CeRuPO (P4/nmm): setting the change in volume per atom by changing the pressure

For CeRuPO (P4/nmm), the pressure is changed until the change in volume per atom is -3.64 %, within 0.40 %. All runs are done with MACE-MPA-0 in MACE 0.3.16. Only the values 5, 10, 15 and 20 GPa can be sampled in the calculations.

The search begins at 20 GPa, which gives -11.58 %. Run one used the outermost setting, and the value came out too low. The remaining settings are all on one side. The search moved to 15 GPa. This run gave -9.28 %. A linear estimate from the last two runs puts the target near 2.7 GPa. The closest setting is 5 GPa. It gives -3.79 %. This value is close enough to the target. The search is complete after three runs.